Ga4GeO8 (C2/m): determination of the pressure that yields a target mean nearest-neighbour distance

For Ga4GeO8 (C2/m), the pressure is varied until the mean nearest-neighbour distance comes within 0.0020 Å of 1.8239 Å, with each setting calculated in tblite 0.8.0 at the GFN1-xTB level. No setting other than 0, 3, 6 and 12 GPa can be used in a run.

The search is started at 0 GPa, where 1.8701 Å is found.
So far the result is too high. It is known that pressure usually brings the atoms closer together. The search is therefore moved to 3 GPa, and 1.8566 Å is obtained.
A linear estimate places the target at about 10.3 GPa. Since 12 GPa is the nearest setting available, the next run is made there, with a result of 1.8225 Å.
This result is accepted as within the tolerance, and the search is concluded.